The aim is to identify which of 13 crystals of space group I4/mmm has a density of 5.2 g/cm³, within 0.6 g/cm³. The density is calculated for one candidate at a time, using TPSS in VASP.

The known values of mean atomic mass for the candidates are given below.

```
candidate  mean atomic mass (u)
Pb3SeS2                  127.45
TaGa3                     97.53
V2In                      72.23
ZrAl3                     43.04
Al2Ru                     51.68
Ir                       192.22
Au                       196.97
MnGaNi2                   60.51
Ge3SeS2                   60.16
Mg3SeS2                   36.00
Sr2ZnN2                   53.73
CaRu2Ge2                  77.50
Zr2Cd                     98.29
```

Previous calculations on crystals of space group I4/mmm show a tendency for the density to be higher when the mean atomic mass is higher. This tendency informs the choice of the next candidate. Zr2Cd is taken as the first candidate. The calculated density is 7.4 g/cm³. As the result is too high, a candidate with a lower mean atomic mass is taken next. For CaRu2Ge2 (77.50 u), the calculation gives 7.1 g/cm³. Being above the target, this result points to a crystal with a lower mean atomic mass. MnGaNi2, whose mean atomic mass is 60.51 u, gives 8.5 g/cm³. The result for MnGaNi2 moved away from the target, contrary to the rule of thumb, which shows that the mean atomic mass is not the only factor. The search continues. Since the result exceeds the target, the next candidate should have a lower mean atomic mass. Mg3SeS2, at 36.00 u, is selected and yields 3.2 g/cm³. A straight line through the last two results places the target at a mean atomic mass of about 45.25 u. Of the remaining candidates, ZrAl3 comes closest, at 43.04 u, and gives 4.2 g/cm³. Being below the target, this result points to a crystal with a higher mean atomic mass. Sr2ZnN2, whose mean atomic mass is 53.73 u, gives 4.6 g/cm³. With this result the search is complete after six runs. The crystal matches 5.2 g/cm³ within the tolerance.